Looking among crystals with the zinc-blende structure for a given minimum direct gap

Among 11 crystals with the zinc-blende structure, I want the one whose minimum direct gap comes to 9.846 eV within 0.300 eV. The minimum direct gap is calculated with PBE0@PBE in GPAW 26.7.0, candidate by candidate. I did not relax the structures with the method used for these numbers. They were relaxed with PBE first. For all candidates the mean atomic mass is known beforehand, as listed here:

```json
[
  {"candidate": "AlSb", "mean atomic mass (u)": 74.37},
  {"candidate": "MgTe", "mean atomic mass (u)": 75.95},
  {"candidate": "SiGe", "mean atomic mass (u)": 50.36},
  {"candidate": "SiC", "mean atomic mass (u)": 20.05},
  {"candidate": "ZnSe", "mean atomic mass (u)": 72.18},
  {"candidate": "BN", "mean atomic mass (u)": 12.41},
  {"candidate": "BAs", "mean atomic mass (u)": 42.87},
  {"candidate": "BeO", "mean atomic mass (u)": 12.51},
  {"candidate": "BeS", "mean atomic mass (u)": 20.54},
  {"candidate": "BP", "mean atomic mass (u)": 20.89},
  {"candidate": "AlP", "mean atomic mass (u)": 28.98}
]
```

I go by a trend from earlier results for crystals with the zinc-blende structure: the ones with a higher mean atomic mass mostly have a smaller minimum direct gap. Run 1 is BP, giving 4.955 eV. Too low, so next a crystal with a lower mean atomic mass: BN, at 12.41 u. It gives 11.277 eV. The linear estimate from the last two results is a mean atomic mass of roughly 14.33 u. The closest remaining candidate is BeO, at 12.51 u. Result: 9.928 eV. It matches 9.846 eV within the tolerance, so this is the crystal I wanted.